Among 12 crystals of space group P2/m, the one with a minimum direct gap of 4.94 eV, within 0.10 eV, was sought by calculating one candidate after another with PBE0@PBE in GPAW 26.7.0. Each structure entered these calculations after a prior relaxation with r2SCAN.

Each candidate's mean atomic mass, available before the search, appears in the table below.

```
candidate   mean atomic mass (u)
Zr3SiO8                    35.81
Nb2O5                      37.97
WTeO6                      50.93
TaNbO5                     50.55
HfSi3O8                    32.56
Mg4HfSnO8                  37.32
SiGe3O8                    31.16
Y4AsClO4                   53.00
HfGe4SnO8                  51.12
Mg2ZnCd3O6                 45.60
HfZn4SnO8                  49.05
Si3SnO8                    27.58
```

Since earlier results for crystals of space group P2/m mostly pair a higher mean atomic mass with a smaller minimum direct gap, candidates were chosen with this in mind.

The first calculation, for Y4AsClO4, gives a minimum direct gap of 2.70 eV. As the result falls short of the target, Zr3SiO8, with a lower mean atomic mass of 35.81 u, is calculated next and gives 5.37 eV. A straight line through the last two results puts the target at a mean atomic mass of about 38.58 u. Of the candidates left, Nb2O5 comes nearest, at 37.97 u, and it gives 4.89 eV. The value is close enough to 4.94 eV to identify this crystal as the one sought, after three runs.